## Finding the biaxial strain in the (001) plane that gives LuNi4Sn (F-43m) a chosen density

For LuNi4Sn (F-43m), the question is which biaxial strain in the (001) plane brings the density to 10.090 g/cm³ within 0.006 g/cm³. Calculations with PBE in VASP 6.6.1 were used to find out. Only a fixed set of settings was available for the calculations, namely 0, +0.5, +1 and +1.5 %, so the answer has to be one of these.

The first run, at 0 %, gives 10.212 g/cm³.

It is known that stretching a crystal usually lowers its density. As the result up to this point was too high, this pointed towards +1 %, which gave 10.130 g/cm³.

A linear estimate based on the last two runs gives about +1.49 %. The nearest available setting is +1.5 %, and there the result is 10.088 g/cm³.

The result is within the tolerance of the target, so the search finished after three runs.